The aim was to find the strain along [0001] under uniaxial stress at which the volume per atom of Ni2Cu3 (R-3m) reached 11.627 Å³, within 0.010 Å³. This was determined by calculations with EAM in LAMMPS 22 Jul 2025. No settings other than 0, +1, +2 and +3 % could be used for the runs.

The search began at +3 %, where the result was 11.723 Å³. The current value was too high, and because stretching a crystal usually gives it more volume, the search turned to the side this implied. At +1 % the result was 11.587 Å³. From a linear estimate based on the last two runs, the target was expected at about +1.6 %. The next run, at +2 %, gave 11.653 Å³. The target of 11.627 Å³ lay between the results for the neighbouring settings +1 % and +2 %, but neither came within the tolerance. The closer of the two was +2 %, with 11.653 Å³. A straight-line interpolation between the two results placed the target at about +1.6 %.